Using the unnamed code with PBEsol, we search for the strain along [010] under uniaxial stress at which the volume per atom of ZrHf2TaO8 (Amm2) comes to 10.701 Å³ within 0.006 Å³. Runs can be carried out at -4.5, -3, -1.5 and 0 % but not in between or beyond these settings.

Our first run is at 0 % and gives 10.827 Å³. It is well established that stretching a crystal usually gives it more volume. With the current value too high, the sensible next choice is −3 %, and it yields 10.741 Å³. A linear estimate from the last two results puts the target near −4.4 %. We therefore run at −4.5 %, the closest available setting, and obtain 10.700 Å³. This meets the tolerance, and the search ends here, having taken three runs in total.

All runs mentioned above appear in the table below, arranged in the order in which they were performed.

```
strain (%)  volume per atom (Å³)
0                         10.827
−3                        10.741
−4.5                      10.700
```